Which of 16 crystals of the Cu3Au type has a Debye temperature of 321.4 K, within 10.0 K? The Debye temperature is calculated with r2SCAN in the unnamed code, one candidate at a time. The table lists the mean nearest-neighbour distance of every candidate, taken from earlier calculations.

```
candidate	mean nearest-neighbour distance (Å)
Cd3Ni	2.9162
Ti3Au	2.8664
AlNi3	2.4934
YIn3	3.2638
ZnPt3	2.7546
NbRh3	2.7337
La3In	3.5876
Cd3Cu	2.9593
ScIn3	3.1763
ThSn3	3.3535
Al3Cu	2.7482
TaRh3	2.7321
PdIr3	2.7275
TiZn3	2.7422
Sc3Tl	3.1985
YGa3	3.0027
```

Among crystals of the Cu3Au type, a larger mean nearest-neighbour distance has mostly gone with a lower Debye temperature in earlier results. The search uses this as a guide. For Al3Cu, the first candidate, the Debye temperature is 451.3 K. The result exceeds the target. Next comes YGa3, whose mean nearest-neighbour distance is larger at 3.0027 Å. Result: 317.3 K. This matches 321.4 K within the tolerance. The search ends here.